## Setting the density of ZrHf4W3C8 (Cm) through the biaxial strain in the (001) plane

I looked for the biaxial strain in the (001) plane at which the density of ZrHf4W3C8 (Cm) reaches 13.056 g/cm³, within 0.020 g/cm³, by calculating it with SevenNet-0 in SevenNet. Only -2.4, -1.2, 0, +1.2 and +2.4 % can be used as settings.

I started at -1.2 %, which gives 12.927 g/cm³.

I found the value to be too low. As stretching a crystal usually lowers its density, the next setting to try was -2.4 %, and it gave 13.060 g/cm³.

This falls within the tolerance, which ends the search after two runs.